Among 11 films with (010) faces that contain antimony, one is sought whose band gap lies within 0.1 eV of 0.7 eV. The band gap is obtained candidate by candidate from PBEsol calculations in VASP. The following table gives, for each candidate, the mean nearest-neighbour distance as found in earlier calculations.

| candidate | crystal structure | film | mean nearest-neighbour distance (Å) |
|---|---|---|---|
| Al2GaInSb4(010) | Cm | 11.0 Å | 2.6695 |
| Al4SbAs2P(010) | Cm | 8.1 Å | 2.4237 |
| Ga3Sb2As(010) | Imm2 | 12.7 Å | 2.5164 |
| MnSbS2Br(010) | C2/m | 3.8 Å | 2.4388 |
| GaAlSb2(010) | Pmc2_1 | 7.5 Å | 2.6313 |
| GaIn2Sb2As(010) | Imm2 | 19.9 Å | 2.6185 |
| Al3Ga3Sb2As3P(010) | Cm | 12.3 Å | 2.4449 |
| TaNbSb2(010) | Imm2 | 11.1 Å | 2.7497 |
| Al2CdSnSb4(010) | Cm | 6.7 Å | 2.6982 |
| Li2NbSbO6(010) | Amm2 | 6.6 Å | 1.8783 |
| AlIn4Sb3As2(010) | Cm | 6.7 Å | 2.6303 |

The choice is guided by earlier results for films with (010) faces that contain antimony, in which a larger mean nearest-neighbour distance is mostly accompanied by a smaller band gap. Starting with GaIn2Sb2As(010), one obtains 0.0 eV. With the result below the target, Al4SbAs2P(010) follows, having a mean nearest-neighbour distance of 2.4237 Å, which is smaller. Its result is 1.0 eV. Linear estimation from the last two results points to a mean nearest-neighbour distance near 2.4821 Å. Ga3Sb2As(010), whose mean nearest-neighbour distance is 2.5164 Å, is the closest left, and it gives 0.3 eV. A linear estimate from the last two results places the target near a mean nearest-neighbour distance of 2.4634 Å. The closest remaining candidate is Al3Ga3Sb2As3P(010), at 2.4449 Å, which yields 0.7 eV. This crystal meets the target within the tolerance and is the one sought, found after four runs.